**Sheets that contain indium screened for minimum direct gap**

Which of 10 sheets that contain indium has a minimum direct gap of 1.74 eV within 0.04 eV? Candidates are calculated one after the other with r2SCAN+D3(BJ) in GPAW 26.7.0. Values of mean nearest-neighbour distance for each candidate, from earlier calculations, are listed below.

| candidate | form | mean nearest-neighbour distance (Å) |
|---|---|---|
| Ga5InTe6 | 2 layers | 2.5722 |
| Ga2In2Se3S | 2 layers | 2.5088 |
| GaInSe2 | parallel, Se over Ga | 2.5537 |
| InS | single layer | 2.5191 |
| InTe | 2 layers | 2.8072 |
| GaInTeSe | single layer | 2.6281 |
| GaInS2 | single layer | 2.4321 |
| GaInTe2 | turned 180°, Te over In | 2.6767 |
| InSbTe2Se | 2 layers | 2.9178 |
| GaInSeS | turned 180°, Se over In | 2.4912 |

Earlier results show that minimum direct gaps of sheets that contain indium mostly fall as their mean nearest-neighbour distances rise. The choice of candidates follows this.

The search starts with InSbTe2Se, which gives 0.48 eV. Below target. Next is Ga5InTe6, with a smaller mean nearest-neighbour distance (2.5722 Å). Result: 1.67 eV. A linear estimate from the last two results gives a mean nearest-neighbour distance of roughly 2.5519 Å. The closest remaining candidate is GaInSe2 (2.5537 Å), with a result of 1.56 eV. For GaInSe2, the value shifted in the wrong direction. The mean nearest-neighbour distance therefore does not determine the result alone, and further candidates are needed. Since the value is below the target, Ga2In2Se3S is chosen next for its smaller mean nearest-neighbour distance of 2.5088 Å. It yields 1.67 eV. The linear estimate is a mean nearest-neighbour distance of about 2.4802 Å. Among the candidates not yet calculated, GaInSeS is closest with 2.4912 Å. It gives 1.75 eV. This meets the target of 1.74 eV, so the search ends with this crystal after five runs.